This section reports on a search for the biaxial strain in the (0001) plane at which WMoSiC (P3m1) attains a volume per atom of 12.53 Å³, with a tolerance of 0.03 Å³. All runs use PBEsol in GPAW 26.7.0. Only the settings -2, -1, 0, +1 and +2 % are open to calculation in the present work.

The initial run was made at 0 % and produced 12.36 Å³. Because stretching a crystal usually gives it more volume, a value that is too low indicates which side of the range to pursue. The run at +1 % was chosen on that basis and yields 12.52 Å³. The tolerance is met, and the search is accordingly closed.